The task is to find the strain along [0001] under uniaxial stress at which Mg2SiO4 (P-3m1) has a volume per atom of 10.07 Å³, to within 0.01 Å³. I use LDA in VASP for the runs. Calculations can be run at -1, 0, +1 and +2 %, but not at values in between or beyond these.

The first run, at 0 %, gives 10.12 Å³.

The value so far is too high. Since stretching a crystal usually gives it more volume, I moved to -1 %, which gave 10.07 Å³. That is within the tolerance, so the search stops here.